We next determine the strain along a shortest lattice vector under uniaxial stress that gives InSe (single layer) a minimum direct gap of 1.495 eV, within 0.008 eV, through a series of vdW-DF-C09 calculations in SIESTA. Structural relaxation was carried out separately, with r2SCAN, ahead of these calculations. Runs are available at -0.8, 0, +0.8 and +1.6 % and at no other settings.

A first run at 0 % returns 1.600 eV. The value lies above the target. With only one point we cannot tell the direction, so we tried +0.8 % next and obtained 1.545 eV.

A straight line through the last two runs reaches the target at about +1.53 %. The nearest available setting is +1.6 %, which gives 1.493 eV. The value 1.493 eV at +1.6 % is close enough to 1.495 eV, which completes the search in three runs.